## Choosing the biaxial strain in the (001) plane that gives Si3GeSn2N8 (Pm) a target mean nearest-neighbour distance

Let us find the biaxial strain in the (001) plane at which Si3GeSn2N8 (Pm) reaches a mean nearest-neighbour distance of 1.8180 Å, to within 0.0010 Å. We try settings one at a time, calculating each with SevenNet 0.13.0 at the SevenNet-l3i5 level. Only the settings 0, +1.2, +2.4 and +3.6 % are open to us, so we work with these.

As a starting point we take 0 %, which gives 1.8046 Å. So far the result is too low. Here it helps that stretching a crystal usually moves its atoms apart. Following that, we move to +2.4 %, which gives 1.8155 Å. We moved in the right direction, just not far enough. The next run, at +3.6 %, gives 1.8216 Å. No setting meets the target. The neighbouring settings +2.4 % and +3.6 % give results on either side of 1.8180 Å, yet both miss the tolerance. Of the two, +2.4 % comes closest with 1.8155 Å. Drawing a straight line between them, we would expect the target at about +2.9 %.